### Finding a crystal with a set ionisation energy among films with (110) faces

We search 10 films with (110) faces for an ionisation energy of 5.30 eV, within 0.08 eV, running WC in PySCF for one candidate at a time. All structures used here come from a prior relaxation with PBE. The candidates and their band gap, as found in earlier calculations, are these:

```json
[
  {"candidate": "InP(110)", "crystal structure": "–", "film": "13 Å, P at the surface", "band gap (eV)": 0.95},
  {"candidate": "PbTe(110)", "crystal structure": "rock salt", "film": "4.6 Å", "band gap (eV)": 1.11},
  {"candidate": "ZnSe(110)", "crystal structure": "–", "film": "12 Å, Se at the surface", "band gap (eV)": 1.58},
  {"candidate": "CsKSnCl6(110)", "crystal structure": "F-43m", "film": "7.4 Å", "band gap (eV)": 2.69},
  {"candidate": "Zn3Se2S(110)", "crystal structure": "–", "film": "12 Å, S at the surface", "band gap (eV)": 1.51},
  {"candidate": "BN(110)", "crystal structure": "zinc blende", "film": "9.0 Å", "band gap (eV)": 2.25},
  {"candidate": "In3SbP2(110)", "crystal structure": "–", "film": "13 Å, Sb at the surface", "band gap (eV)": 0.32},
  {"candidate": "Li2S(110)", "crystal structure": "antifluorite", "film": "4.0 Å", "band gap (eV)": 3.60},
  {"candidate": "InAs(110)", "crystal structure": "zinc blende", "film": "6.6 Å", "band gap (eV)": 0.45},
  {"candidate": "Zn3TeSe2(110)", "crystal structure": "–", "film": "12 Å, Te at the surface", "band gap (eV)": 1.29}
]
```

Earlier results for films with (110) faces point to a trend. A larger band gap mostly comes with a higher ionisation energy, so we pick candidates accordingly. First up is BN(110), which gives 6.81 eV. The last value is too high. A smaller band gap points to InAs(110), at 0.45 eV, which gives 4.95 eV. Drawing a straight line through the two latest results gives a band gap of about 0.79 eV. We take InP(110), at 0.95 eV the closest of those left, and get 5.25 eV. The value is within the tolerance, so the search ends with this crystal after three runs.